**Finding the pressure that gives ZrTiN2 (R-3m) a chosen lattice parameter a**

Using PET-OMat-S in UPET, we look for the pressure at which ZrTiN2 (R-3m) reaches a lattice parameter a of 3.10 Å, allowing a deviation of 0.01 Å. The calculations can only be run at the following settings: 0, 5, 10 and 20 GPa.

Our first run is at 0 GPa. It gives 3.14 Å. Our current result is too high. We know from physics that pressure usually shortens the lattice parameters. This points to 5 GPa as the next setting, and the calculation gives 3.12 Å. Drawing a straight line through the last two results, we expect the target near 10.0 GPa. We run the closest available setting, 10 GPa, and obtain 3.10 Å. This is within the tolerance of the target, so the search ends here.